It was to be found at which number of layers the minimum direct gap of GaSe (R3m) comes to 2.1 eV, within 0.1 eV. For this, calculations were run with PBE+D3(BJ) in VASP. The settings at which runs are possible are limited to 1, 2, 3 and 4 layers.

A first run was made at 3 layers and gave 1.2 eV. Too low a value was obtained, and one run does not show which way to go. A second run at 2 layers gave 1.5 eV. The last step went the right way but not far enough, so 1 layer, further on, was run next. It gave 2.1 eV. This lies within the tolerance, and the search was stopped after three runs.

For reference, the runs are collected in the table below, in order of execution.

\begin{tabular}{lr}
\hline
layers & minimum direct gap (eV) \\
\hline
3 & 1.2 \\
2 & 1.5 \\
1 & 2.1 \\
\hline
\end{tabular}